Locating a prescribed minimum direct gap within crystals of space group P3m1

The aim is to find, among 10 crystals of space group P3m1, one with a minimum direct gap of 2.362 eV, within 0.080 eV. Candidates are calculated one after the other with WC in GPAW. All calculations start from structures relaxed earlier with PBEsol.

Candidates, with their mean atomic mass as already known:

| candidate | mean atomic mass (u) |
|---|---|
| MgZn4Cd3O8 | 46.9 |
| MgCdHgSe3 | 95.7 |
| MgCdHgS3 | 72.2 |
| Ga2AsP | 61.3 |
| ZnPbTeSe | 119.8 |
| GaAlN2 | 31.2 |
| Al2GaSb3 | 81.5 |
| MgCdHgTe3 | 120.0 |
| Si7SnC8 | 25.7 |
| Pb3TeSeS | 143.4 |

Earlier results for crystals of space group P3m1 show that those with a higher mean atomic mass mostly have a smaller minimum direct gap. This guides the choice of candidates. For MgCdHgTe3, the first candidate, the minimum direct gap is 0.342 eV. Since the value is below the target, the search moves to a lower mean atomic mass. Si7SnC8, at 25.7 u, yields 2.406 eV. The crystal meets the criterion, so no further candidate is needed. Total: two runs.